At what biaxial strain in the plane normal to [001] does BN (P6_3/mmc) have a minimum direct gap of 4.68 eV, to within 0.01 eV? I find out with calculations in the unnamed code, using PBE+D3(BJ). The available settings are limited to -3, -2.4, -1.8, -0.6 and 0 %. No other settings can be run.

The first run, at 0 %, gives 4.64 eV. The first run used a setting at one end of the available range, and its result was too low. Only the settings on one side of it are left, so I run −1.8 % next. It gives 4.78 eV.

On a straight line through the last two runs the target lies at about −0.51 %, so I go to −0.6 %, the nearest setting on offer. It gives 4.68 eV. With this value inside the tolerance, the search is complete after three runs.